Target: an effective hole mass of 0.560 mₑ ± 0.060 mₑ, sought among 11 crystals that contain magnesium. Each candidate is a separate PW91 calculation in GPAW 26.7.0. The crystal structures had been relaxed beforehand with PBEsol, not with the method used for these calculations. Previous calculations supply the band gap of each candidate, shown in the table that follows.

| candidate | structure | band gap (eV) |
|---|---|---|
| NaMgHBr2 | P2/m | 3.707 |
| Mg4TeSeS2 | Pm | 1.698 |
| NaMgHI2 | P2/m | 2.369 |
| CsMgCl3 | R-3m | 5.144 |
| MgCd7Te2Se2S4 | Pm | 0.394 |
| Mg3PbTe2Se2 | Cm | 1.667 |
| MgGeO2 | P2_1/m | 2.182 |
| NaMgHCl2 | P2/m | 4.257 |
| MgTeH2O5 | C2/c | 2.522 |
| MgSnO2 | P2_1/m | 1.781 |
| Mg4TeS3 | P3m1 | 1.189 |

Earlier work on crystals that contain magnesium suggests that their band gaps and effective hole masses mostly rise together, a larger band gap going with a larger effective hole mass. That guided the selection here.

1. First candidate: NaMgHCl2, 1.820 mₑ.
2. Too high. Moving to a smaller band gap, the search takes MgSnO2, at 1.781 eV, which returns 1.189 mₑ.
3. The value is above the target, so MgCd7Te2Se2S4 is chosen for its smaller band gap of 0.394 eV. Its result is 0.250 mₑ.
4. Draw a straight line through the last two results. It reaches the target near a band gap of 0.852 eV. The closest remaining candidate is Mg4TeS3 (1.189 eV), and it gives 0.428 mₑ.
5. On a linear estimate the target corresponds to a band gap of about 1.779 eV. Among those left, Mg4TeSeS2 lies closest with 1.698 eV. Its result is 0.534 mₑ.

As this is close enough to the target of 0.560 mₑ, no further crystals were examined.